At which strain along [0001] under uniaxial stress does the volume per atom of AlIn5Pt3 (P3m1) come to 21.802 Å³, within 0.008 Å³? To answer this, MACE-MPA-0 calculations are run in MACE at several settings. The set of settings for which runs can be carried out is fixed to -1.5, -1, -0.5 and 0 %.

Starting at -0.5 %, the calculation returns 21.854 Å³. The current result is too high. Since stretching a crystal usually gives it more volume, the next setting is chosen on the side that corrects this, which is -1.5 %. It gives 21.777 Å³. The last two results define a straight line that reaches the target at about -1.18 %. Since the closest setting available is -1 %, the next run uses it and gives 21.816 Å³. The search ends without a setting inside the tolerance. Between -1.5 % and -1 %, two adjacent settings, the result passes through 21.802 Å³, yet neither run is close enough. The nearer one is -1 %, giving 21.816 Å³, and a linear estimate puts the target at roughly -1.18 %.

Each run mentioned above is summarised in the table that follows, in the order it was made.

<table>
<tr><th>strain (%)</th><th>volume per atom (Å³)</th></tr>
<tr><td>-0.5</td><td>21.854</td></tr>
<tr><td>-1.5</td><td>21.777</td></tr>
<tr><td>-1</td><td>21.816</td></tr>
</table>